Using the unnamed code with PBEsol, runs at several values of the pressure are made until the density of NbN (NiAs type) is within 0.01 g/cm³ of 8.61 g/cm³. Runs are available only at the following settings: 0, 4, 8 and 12 GPa.

The search starts at 12 GPa, which gives 8.79 g/cm³. So far the result is too high. It is known that pressure raises the density, which points the search toward 4 GPa. That run gives 8.60 g/cm³. This result is close enough to the target of 8.61 g/cm³, and the search stops after two runs.